Among 10 crystals of space group C2/m, a crystal with a minimum direct gap of 1.08 eV, within 0.03 eV, is sought. Candidates are calculated one after the other with PBE in Quantum ESPRESSO. The following table gives the mean atomic mass, already known, for each candidate.

```
candidate  mean atomic mass (u)
BaSn2PbS4                  88.8
Sc3AlN4                    27.2
Sc4InN5                    36.5
Pb3TeSe2                  151.2
AlBiO3                     56.8
Li7InO4                    18.9
Sc2AlInN4                  36.0
Sc4GaInN6                  37.4
Y6AlGaN8                   46.4
CdPb5Te6                  159.5
```

For crystals of space group C2/m, it is known from earlier results that a higher mean atomic mass mostly goes with a smaller minimum direct gap. Candidates are chosen with this in mind.

A first calculation was made for Li7InO4, giving 1.30 eV.

That is too high, so the next candidate should have a higher mean atomic mass: Y6AlGaN8, with a mean atomic mass of 46.4 u. It gives 0.86 eV.

The linear estimate based on the last two results is a mean atomic mass of about 32.6 u. Since Sc2AlInN4, with 36.0 u, comes nearest among the remaining candidates, it was chosen, and 1.85 eV was found.

According to a straight line through the last two results, a mean atomic mass of about 44.1 u is needed. The nearest remaining candidate, Sc4GaInN6 (37.4 u), gave 1.07 eV.

The result matches the target, 1.08 eV, and this crystal is accepted. The search is completed after four runs.